The question addressed here is at which biaxial strain in the (11-20) plane the volume per atom of GaN (wurtzite) equals 11.82 Å³ to within 0.03 Å³. Calculations with Stillinger-Weber in LAMMPS are used to answer it. The available runs are restricted to the settings -1.2, 0, +1.2 and +2.4 %.

The initial run is made at 0 % and gives 11.48 Å³.

The last value was too low. Because stretching a crystal usually gives it more volume, the search continued at +1.2 %, where the value is 11.66 Å³.

The last two results, joined by a straight line, reach the target at roughly +2.3 %. At +2.4 %, the nearest available setting, the result is 11.83 Å³.

This meets the target within the tolerance, and the search is concluded.